The question was at which share of Cu replaced by Al the mean nearest-neighbour distance of ScCu (CsCl type) came to 2.872 Å, within 0.006 Å. This was answered by PBE calculations in GPAW. Only the settings 0, 25, 50, 75 and 100 % were available for runs.

The first run, at 50 %, gave 2.891 Å. Too high. With only one point the direction was not known, so a second run followed at 0 %, giving 2.823 Å. From a straight line through the last two points, the target lay at about 36 %. At 25 %, the nearest available setting, the result was 2.859 Å. No setting met the target of 2.872 Å. The neighbouring settings 25 % and 50 % bracketed it, but neither result was within the tolerance. The closest was 25 %, with 2.859 Å. A straight line between the two results reached the target at about 35 %.